**Matching a desired substitution energy across rhenium-doped crystals**

The question here is which of 13 rhenium-doped crystals has a substitution energy of 3.4 eV, within 0.2 eV, with the substitution energy calculated for one candidate at a time at the r2SCAN+rVV10 level in the unnamed plane-wave code.

Previous calculations have established the distance to the site's neighbours for each candidate, and the table that follows gathers these results.

| candidate | crystal structure | defect | mean distance to neighbours (Å) |
|---|---|---|---|
| BiFeO3 | R3c | Re-doped, cell of 40 atoms | 2.00 |
| SnS | Pnma | Re-doped, cell of 32 atoms | 2.37 |
| Mn2Al | I4/mmm | Re-doped, cell of 27 atoms | 2.47 |
| InGaZnO4 | R3m | Re-doped, cell of 28 atoms | 2.02 |
| TaMoS4 | P-6m2 | Re-doped, cell of 24 atoms | 2.40 |
| In2Te3 | R-3m | Re-doped, cell of 35 atoms | 2.70 |
| Ni | fcc | Re-doped, cell of 27 atoms | 2.47 |
| WMo3Se3S5 | Cm | Re-doped, cell of 24 atoms | 2.45 |
| InSe | R3m | Re-doped, cell of 28 atoms | 2.45 |
| LaNbO4 | I4_1/a | Re-doped, cell of 48 atoms | 1.85 |
| HfS2 | CdI2 type | Re-doped, cell of 27 atoms | 2.45 |
| Mn3Al10 | P6_3/mmc | Re-doped, cell of 26 atoms | 2.65 |
| SiGe | zinc blende | Re-doped, cell of 54 atoms | 2.41 |

The choice of candidates was guided by earlier results for rhenium-doped crystals, in which a larger distance to the site's neighbours is mostly accompanied by a lower substitution energy.

Beginning with Re-doped SnS, one obtains a substitution energy of 3.7 eV.

Too high a result leads next to Re-doped SiGe, whose distance to the site's neighbours of 2.41 Å is larger, and the calculation gives 3.4 eV.

This crystal is therefore the one that was sought, and the search ended there.